For Al2O3 (R-3c), we searched for the biaxial strain in the (0001) plane at which the mean nearest-neighbour distance equals 1.840 Å to within 0.002 Å, using SevenNet-0 as implemented in SevenNet. Only the settings -3.6, -2.4, -1.2 and 0 % are accessible in these calculations.

The first run, at 0 %, gives 1.874 Å. At this point the value is too high. It is known that stretching a crystal usually moves its atoms apart. Following this, we chose −2.4 %, which gives 1.850 Å.

A straight line through the last two runs reaches the target at about −3.4 %. The nearest available setting is −3.6 %, which gives 1.839 Å. This is within the tolerance of the target, and the search ends here.

All of the runs described in this section are summarized below, in the sequence in which they were performed.

| strain (%) | mean nearest-neighbour distance (Å) |
|---|---|
| 0 | 1.874 |
| −2.4 | 1.850 |
| −3.6 | 1.839 |